## Searching crystals that contain zinc for a chosen longitudinal speed of sound

The question is which of 10 crystals that contain zinc has a longitudinal speed of sound of 3.3 km/s, within 0.1 km/s. We calculate the longitudinal speed of sound one candidate at a time, with PBEsol in SIESTA.

The following table lists the volume per atom for each candidate, taken from earlier calculations.

```
candidate,volume per atom (Å³)
Y4MgZnS8 (F-43m),23.54
ZnIn4CdO8 (F-43m),13.55
Zn2PbBi (Pm),23.13
ZnO (wurtzite),11.77
MgZnO2 (P-4m2),11.98
ZnHgSe2 (Cm),25.97
Zn2Cd2GeSnO8 (Pmm2),12.42
MgZnSe2 (R3m),24.80
Zn3PbS4 (Pm-3m),18.81
ZnO (P4_2/mnm),12.45
```

In earlier results for crystals that contain zinc, the volume per atom and the longitudinal speed of sound mostly move in opposite directions: a larger volume per atom tends to come with a lower longitudinal speed of sound. This informs which candidate we take. First we calculate Zn3PbS4 and obtain 4.8 km/s. Too high. The next candidate, ZnHgSe2, has a larger volume per atom of 25.97 Å³ and gives 3.3 km/s. That matches the target of 3.3 km/s, so this crystal is the one sought.